For Sr2Pd4SbAs2P (P4mm), I want the biaxial strain in the (100) plane that puts the volume per atom at 20.42 Å³, within 0.03 Å³. The runs use PBEsol in CP2K 2026.2. The available settings are 0, +0.8, +1.6 and +2.4 %, and I have no runs between them.

I start at +2.4 %, which gives 20.81 Å³.

Because stretching a crystal usually gives it more volume and the current value is too high, the next setting to try is +0.8 %. It gives 20.42 Å³.

This result is within the tolerance, which ends the search after two runs.